The search here runs through 11 crystals of space group R3m, looking for a maximum zone-centre phonon frequency without LO shift of 168.6 cm⁻¹ within 20.0 cm⁻¹. Each candidate is calculated in turn with PET-MAD-S 1.6+D3(BJ), using UPET 0.3.1.

Already on hand for all candidates is the mean atomic mass, given below.

```
candidate,mean atomic mass (u)
AlInSbAs,84.6
Cd2TeSe,107.8
Ga2SeS,62.6
YSc2GaN4,38.1
ZrSiC2,35.8
NaGaTeS,63.1
KGaTeS,67.1
AgBiPCl,95.8
LiGaTeS,59.1
GaInSe2,85.6
Al4SbAs3,56.8
```

Earlier results for crystals of space group R3m show that those with a higher mean atomic mass mostly have a lower maximum zone-centre phonon frequency without LO shift, which helps guide the choice.

The first candidate is NaGaTeS, and its maximum zone-centre phonon frequency without LO shift comes out as 442.3 cm⁻¹.

Since the value is above the target, AgBiPCl follows, its mean atomic mass of 95.8 u being higher. It returns 295.0 cm⁻¹.

Too high, then. Next is Cd2TeSe, whose mean atomic mass of 107.8 u is higher, and it yields 173.3 cm⁻¹.

This crystal fits, and the search ends here.